The task here is to find the biaxial strain in the (0001) plane at which AlN (wurtzite) has a Poisson's ratio of 0.263, allowing 0.001 either way. The calculations use PBEsol in Quantum ESPRESSO. The settings at which I am able to carry out runs are -1, -0.5, 0, +0.5 and +1 %.

I begin at 0 %, which gives 0.253. The value so far is too low, but I do not yet know which way to go. A second run at +1 % gives 0.243. A straight line through the last two runs reaches the target at about -1.00 %. The nearest setting available is -1 %, which gives 0.263. The result is close enough to the target, so I end the search after three runs.